**Determination of the number of layers at which GeSe (Pnma) attains a specified band gap**

This entry determines, by calculations with rev-vdW-DF2 in Quantum ESPRESSO, the number of layers that brings the band gap of GeSe (Pnma) to 1.146 eV within 0.020 eV. Runs can be performed only at 1, 2, 3 and 4 layers.

The initial run is made at 2 layers and gives 1.039 eV.

This is too low, and a single run cannot show which way to move, so a second run is made at 4 layers. It gives 0.831 eV.

Since the last step made matters worse, the setting is moved the other way, to 1 layer, where the result is 1.142 eV.

That result lies within the tolerance, and the search is complete.